Finding the share of V replaced by Cr that gives V (bcc) a chosen mean nearest-neighbour distance

For V (bcc), the task is to find the share of V replaced by Cr at which the mean nearest-neighbour distance equals 2.459 Å to within 0.006 Å. The runs below are PBEsol calculations done in Quantum ESPRESSO. The runs can only be made at the following settings: 0, 25, 50, 75 and 100 %.

The search begins with a run at 0 %, which gives 2.562 Å.

The first run used a setting at one end of the range, and its value came out too high. Only settings on one side remain, so the next run uses 25 %. It gives 2.525 Å.

If we draw a straight line through the last two results, it meets the target at roughly 70 %. We use the closest setting, 75 %, and obtain 2.463 Å.

With this result close enough to 2.459 Å, the search ends after three runs.